The search covers 9 crystals that contain tin. Target: a transverse speed of sound of 2.08 km/s, within 0.03 km/s. Each run is one MACE-MPA-0 calculation in MACE 0.3.16 for one candidate. Here is the mean nearest-neighbour distance for each candidate, taken from earlier calculations.

```
candidate         structure  mean nearest-neighbour distance (Å)
ScPdSn         half-Heusler                                2.792
SnP2                   Pa-3                                2.327
CdSnO3                  R32                                2.133
CaTi2SnO6              Amm2                                1.962
SnPbBiSbCl2O4          Amm2                                2.413
Cu3Sn              P6_3/mmc                                2.638
Os4GeSn3                 R3                                2.538
Sn4TeSe2S5               Cm                                2.656
GeSn2N4              P2_1/m                                1.932
```

For crystals that contain tin, a larger mean nearest-neighbour distance mostly means a lower transverse speed of sound. We use this to choose the next candidate. The search begins with Os4GeSn3, which gives 2.27 km/s. Above the target. Next candidate: Sn4TeSe2S5, with a larger mean nearest-neighbour distance of 2.656 Å. Result: 2.09 km/s. This is the crystal we wanted. It took two runs.